We want to find, among 9 cadmium-doped crystals, a crystal with a change in volume per atom of 1.0 %, allowing 0.1 % either way. The change in volume per atom is calculated for one candidate after another with r2SCAN in the unnamed plane-wave code. Here is the distance to the site's neighbours for each candidate, as found in earlier calculations.

| candidate | crystal structure | defect | mean distance to neighbours (Å) |
|---|---|---|---|
| Cs3K2AgSb2 | R-3m | Cd-doped, cell of 32 atoms | 2.7282 |
| LaAg2 | Imma | Cd-doped, cell of 24 atoms | 3.1792 |
| In | I4/mmm | Cd-doped, cell of 27 atoms | 3.3049 |
| Zn3Hg2Se5 | R3m | Cd-doped, cell of 30 atoms | 2.6512 |
| CuBSe2 | I-42d | Cd-doped, cell of 40 atoms | 2.5818 |
| AlGa2InO6 | R3 | Cd-doped, cell of 40 atoms | 2.1921 |
| Zr2Au | I4/mmm | Cd-doped, cell of 27 atoms | 3.0747 |
| ScGaInSb3 | I4mm | Cd-doped, cell of 30 atoms | 3.0096 |
| SiO2 | rutile | Cd-doped, cell of 48 atoms | 2.0376 |

Earlier results for cadmium-doped crystals show that those with a larger distance to the site's neighbours mostly have a smaller change in volume per atom. We can use this to guide our choice. We start with Cd-doped ScGaInSb3. The calculation gives -0.5 %. We are below the target, so we go to Cd-doped CuBSe2, whose distance to the site's neighbours of 2.5818 Å is smaller. This gives 2.1 %. A linear estimate from the last two results suggests a distance to the site's neighbours of about 2.7628 Å. Among the crystals still left, Cd-doped Cs3K2AgSb2 is nearest, at 2.7282 Å. Its result is 1.5 %. The search is now finished, and it has not found the crystal we were after. From the rule behind the search and the values computed so far, the distance to the site's neighbours should fall between 2.7282 Å and 3.0096 Å. Checking the remaining candidates shows that none of them is in this range. The nearest result came from Cd-doped Cs3K2AgSb2, at 1.5 %.